Which of 15 crystals that contain tin has a formation energy of -2.4106 eV/atom, within 0.1000 eV/atom? The formation energy is calculated for one candidate at a time, with SevenNet-l3i5 in SevenNet.

Earlier calculations give the volume per atom for every candidate. These values are listed here.

```
candidate,volume per atom (Å³)
Ni2PtSn (Heusler),14.1
GeSn (P2),23.9
Mg2SiSnO6 (Cm),12.1
SnSiO4 (I-4),18.9
Ge7Sn (Amm2),25.1
GeSnO4 (I-4),19.9
In2CdSnO6 (P-6m2),14.3
GaFe6Sn (P-6m2),13.1
BaAl2SnO6 (I-42m),11.3
Ta2Sn2Pb4O13 (Imm2),14.8
ScPd2Sn (Heusler),17.9
Mg2SnS3 (Immm),20.2
Mo2GeSn (P3m1),20.7
Mg4Si2GeSnO12 (P1),12.3
Mg4SnTe2S3 (I4mm),23.0
```

Guide for this search: among crystals that contain tin, those with a larger volume per atom mostly have a higher formation energy. This comes from earlier results.

Candidate 1 is Ta2Sn2Pb4O13. The calculated formation energy is -1.9215 eV/atom.

Too high. So the next pick has a smaller volume per atom. Mg4Si2GeSnO12, with 12.3 Å³, gives -2.3838 eV/atom.

The target was -2.4106 eV/atom. This crystal meets it. No further candidates are needed.